Which of 13 crystals that contain nickel has a maximum atomic spin moment of 2.8 μB, within 0.1 μB? The maximum atomic spin moment is calculated with WC in SIESTA 5.4.2, one candidate at a time. All structures had been relaxed with PBEsol before these calculations.

The density of states near the Fermi level of each candidate is known from earlier calculations and is listed below.

```
candidate     structure  DOS within 0.2 eV of the Fermi level (states/eV per atom)
NiCu2Ru          P4/mmm                                                        1.4
Co2NiRu          P4/mmm                                                        1.4
Sr2CoNiO6        P4/mmm                                                        0.8
Ni2Pt         CdI2 type                                                        1.6
FeNi               R-3m                                                        1.1
Fe2NiPt            Pmmm                                                        0.6
AlNi3        Cu3Au type                                                        0.9
FeNi2            I4/mmm                                                        0.8
MnCo2Ni2Pt3        P4mm                                                        1.4
Fe4Ni              Fmmm                                                        1.0
Ni3Pd              Imm2                                                        1.9
NiPt             P4/mmm                                                        1.5
CoNi               R-3m                                                        1.1
```

Among crystals that contain nickel, a higher density of states near the Fermi level has mostly gone with a smaller maximum atomic spin moment in earlier results. The choice of candidates follows this. The search starts with FeNi2, which gives 2.6 μB. The result falls short of the target. The next candidate should have a lower density of states near the Fermi level, and Fe2NiPt, at 0.6 states/eV per atom, is chosen. It yields 2.8 μB. The result matches the target of 2.8 μB within the tolerance. This crystal is the one looked for.